Here is a search problem. For PtSnS4 (P3m1), at which biaxial strain in the (0001) plane does the band gap come to 0.572 eV within 0.009 eV? The runs use LDA in GPAW with local orbitals. The structures used here were relaxed beforehand with PBE+D3(BJ). The available settings are limited to -0.8, 0, +0.8 and +1.6 %.

The first run, at +1.6 %, gives 0.399 eV. We began at one end of the range and got a value below the target. The search can only continue in one direction now. Trying 0 % gives 0.509 eV. A straight line through the last two runs reaches the target at about −0.92 %. The nearest available setting is −0.8 %, and it gives 0.570 eV. That is close enough to the target of 0.572 eV, and we can stop.